Choosing the share of Cl replaced by I that gives BaCl2 (Pnma) a target lattice parameter b

Here is a search problem. For BaCl2 (Pnma), at which share of Cl replaced by I does the lattice parameter b come to 5.25 Å within 0.03 Å? The runs use PET-OMAD-S in UPET 0.3.1. Keep in mind that results can be obtained for 0, 12.5, 87.5 and 100 % only, so those are the settings we can check.

Run one is at 0 % and yields 4.69 Å. We began at one end of the range and got a value below the target. The search can only continue in one direction now. Trying 12.5 % gives 4.72 Å.

Still short of the target after a step in the right direction. We try 100 %, further on, and get 5.24 Å. That is within the tolerance of the target, so no further runs are needed.